We look for a crystal among 12 point defects in crystals that contain molybdenum with a change in volume per atom of -1.0 %. A result within 0.2 % counts. Each candidate is calculated on its own with PET-OMat-S+D3(BJ) in UPET. Earlier calculations give the distance to the site's neighbours for each candidate. They are listed in the table below.

```
candidate   crystal structure                                                               defect  mean distance to neighbours (Å)
Mo4TeSe4S3                 Cm                                           Br-doped, cell of 24 atoms                           2.5745
WMo3Se7S                 P3m1                                            I-doped, cell of 36 atoms                           2.7342
WMo3Se2S6                  Pm                                                             8.33% Bi                           2.8618
WMo3Se5S3                P3m1                                           As-doped, cell of 36 atoms                           2.5635
Mo2SeS3                 P-3m1                                            P-doped, cell of 36 atoms                           2.4307
MoSeS                   P-3m1                                            N-doped, cell of 24 atoms                           1.9999
WMoTeSe3                 P3m1                                            V-doped, cell of 24 atoms                           2.4931
WMoO4                   P-6m2                                                             6.25% Cl                           2.4613
WMoSe3S                    Cm                                            P-doped, cell of 24 atoms                           2.4501
W3MoSe6S2                P3m1                                           As-doped, cell of 36 atoms                           2.5524
MoS2                 P6_3/mmc  P-doped, +1.5% biaxial strain in the (0001) plane, cell of 24 atoms                           2.4478
WMoSe4                   Pmmn                                                             12.5% Bi                           2.8773
```

Earlier results for point defects in crystals that contain molybdenum show a trend. Those with a larger distance to the site's neighbours mostly have a larger change in volume per atom. I used this to choose the next candidate. The first candidate is Br-doped Mo4TeSe4S3. Its change in volume per atom comes out as 0.4 %. Since the result is too high, we look for a smaller distance to the site's neighbours. P-doped MoS2 has 2.4478 Å. Its result is -0.6 %. A linear estimate from the last two results gives a distance to the site's neighbours of about 2.3971 Å. P-doped Mo2SeS3 is the closest of the remaining candidates, with 2.4307 Å. It gives -0.3 %. P-doped Mo2SeS3 did not behave as expected. Its result is further from the target. This shows that distance to the site's neighbours is not the only factor. We keep searching. Since the result is too high, we look for a smaller distance to the site's neighbours. N-doped MoSeS has 1.9999 Å. Its result is -0.9 %. It meets the target within the tolerance. The search needed four runs to find this crystal.